Locating the strain along the line at right angles to a shortest lattice vector under uniaxial stress at which MoS2 (single layer) attains a target band gap

The aim is to find the strain along the line at right angles to a shortest lattice vector under uniaxial stress that brings the band gap of MoS2 (single layer) to 1.826 eV with a tolerance of 0.007 eV. Calculations are carried out at the PBEsol level in FLEUR. The search is restricted to the discrete settings -1.6, -0.8, 0, +0.8 and +1.6 %.

The search begins at +1.6 %, where the value is 1.728 eV. With the extreme setting yielding an insufficient value in the first run, the remaining candidates all lie on a single side. The subsequent calculation at 0 % returns 1.810 eV. The last step moved in the right direction but not far enough, so the next run is at −0.8 %, further along. It gives 1.847 eV. The target of 1.826 eV is bracketed by the neighbouring settings −0.8 % and 0 %, but both results lie outside the tolerance. The best available setting is 0 %, which gives 1.810 eV, and a straight-line interpolation puts the target at approximately −0.35 %.

The table below collects every run reported here, in the sequence in which it was performed.

| strain (%) | band gap (eV) |
|---|---|
| 1.6 | 1.728 |
| 0 | 1.810 |
| −0.8 | 1.847 |